This section describes how I searched for the biaxial strain in the (001) plane at which the density of Si2GeN4 (Imma) equals 4.904 g/cm³ within 0.007 g/cm³, with calculations at the PBE level in the unnamed code. Only -0.8, 0, +0.8 and +1.6 % can be used as settings.

Starting at 0 %, I obtain 4.856 g/cm³.

The value so far is too low. Since stretching a crystal usually lowers its density, I moved to −0.8 %, which gave 4.906 g/cm³.

That is close enough to the target of 4.904 g/cm³, and no further runs were needed.